Our question concerns ScGaN2 (P4/mmm): for which strain along [110] under uniaxial stress is its volume per atom equal to 10.576 Å³, within a tolerance of 0.006 Å³? We answer it by calculation, using CP2K 2026.2 with PBEsol. Only the settings -0.8, 0, +0.8 and +1.6 % are available for the calculations.

A first calculation is made at 0 %. The result is 10.536 Å³.

The current value is too low. From physics we expect the following: stretching a crystal usually gives it more volume. Following this, we continue with +0.8 % and obtain 10.576 Å³. The result meets the target of 10.576 Å³ within the tolerance, and no further runs are needed.